### Which of the crystals that contain gallium has the wanted band gap

Calculations in VASP with HSE06 give the band gap of one candidate at a time. The search covers 15 crystals that contain gallium. The target is 2.58 eV, within 0.20 eV. All structures come from an earlier relaxation with PBEsol.

Known beforehand is the mean atomic mass of each candidate:

| candidate | mean atomic mass (u) |
|---|---|
| GaIn3As4 (P3m1) | 89.2 |
| LiGaO2 (P4_12_12) | 27.2 |
| GaF3 (R-3c) | 31.7 |
| GaInSbP (I2_12_12_1) | 84.3 |
| ScGa2InN4 (P-42m) | 44.4 |
| GaInB2N4 (I-4) | 32.8 |
| Ga2In4Sb3P3 (P3m1) | 88.1 |
| Ga3SbP2 (Imm2) | 65.5 |
| LaYGa2O6 (P3m1) | 46.3 |
| LuScGa2O6 (P-3m1) | 45.5 |
| AlGaCu2S4 (I-4) | 44.0 |
| AlGaIn2As2P2 (Fmm2) | 67.3 |
| Ga2AgAsSeS (C222_1) | 72.2 |
| Al2GaBi2P (Imm2) | 95.4 |
| Al3Ga2Sb5 (C2) | 82.9 |

We can use a trend here. Earlier results for crystals that contain gallium show that the band gap is mostly smaller where the mean atomic mass is higher. This points to the next candidate.

The search begins with GaIn3As4. It gives 0.39 eV. Below target, so the search turns to a lower mean atomic mass. Ga3SbP2 has 65.5 u and gives 1.40 eV. Draw a straight line through the last two results. It reaches the target near a mean atomic mass of 37.8 u. The closest remaining candidate is GaInB2N4 (32.8 u), which gives 3.95 eV. A straight line through the last two results puts the target at a mean atomic mass of about 50.4 u. Of those left, LaYGa2O6 comes nearest, at 46.3 u. It gives 2.47 eV. The result matches 2.58 eV within the tolerance. The search among the crystals stops here.